**Which share of Te replaced by Se gives ZnCd3Te4 (P-43m) the wanted maximum zone-centre vibration frequency**

For ZnCd3Te4 (P-43m), we vary the share of Te replaced by Se and calculate the maximum zone-centre vibration frequency with Stillinger-Weber in LAMMPS until it meets 290.42 cm⁻¹, within 2.00 cm⁻¹. We can run calculations only at 0, 25, 50, 75 and 100 %.

At 50 %, the first calculation yields 286.17 cm⁻¹.

The first result falls short of the target, but one point does not fix the direction. A run at 25 % gives 278.25 cm⁻¹.

The last two runs, joined by a straight line, point to roughly 63 %. At 75 %, the nearest available setting, the result is 290.73 cm⁻¹.

The target of 290.42 cm⁻¹ is met within the tolerance, so no further run is needed.